The target is a band gap of 6.04 eV, within 0.20 eV. The candidates are 11 crystals of four elements. Each run uses PBE0@PBE in GPAW on one candidate. The crystal structures had been relaxed with PBEsol before these calculations.

The following table gives the mean atomic mass of each candidate, known beforehand.

| candidate | structure | mean atomic mass (u) |
|---|---|---|
| Mg3Hg3Se2S4 | Cm | 80.07 |
| La8Se3N4O3 | Pm | 80.68 |
| Al5Sb2As2P | Cm | 55.92 |
| CaMgC2O6 | R-3 | 18.44 |
| ZnCd2HgS4 | P-4m2 | 77.38 |
| Cs2Sn2Pb2O7 | P-3 | 79.20 |
| KLiTa2Se6 | R3 | 88.18 |
| Mg2Zn2SeS3 | P3m1 | 44.32 |
| NaPCO | R3m | 20.49 |
| Li2AlInSe4 | I-4 | 58.95 |
| CaZnC2O6 | R-3 | 22.55 |

For crystals of four elements, earlier results link mean atomic mass and band gap. A higher value of one mostly comes with a lower value of the other. The choice of candidates follows this. The first candidate is ZnCd2HgS4. Its band gap comes out as 2.42 eV. This is below the target. The next crystal is Mg2Zn2SeS3, whose mean atomic mass of 44.32 u is lower. It gives 3.78 eV. Too low a value calls for a lower mean atomic mass. The next candidate is CaMgC2O6, at 18.44 u. The result is 8.06 eV. A straight line through the last two results puts the target at a mean atomic mass of about 30.65 u. Among the remaining candidates, CaZnC2O6 comes nearest, at 22.55 u. It gives 7.02 eV. This search found no crystal that meets the target of 6.04 eV. After four runs, the expected mean atomic mass lies between 22.55 u and 44.32 u. None of the candidates not yet tried has a value there. The closest result came from CaZnC2O6, at 7.02 eV.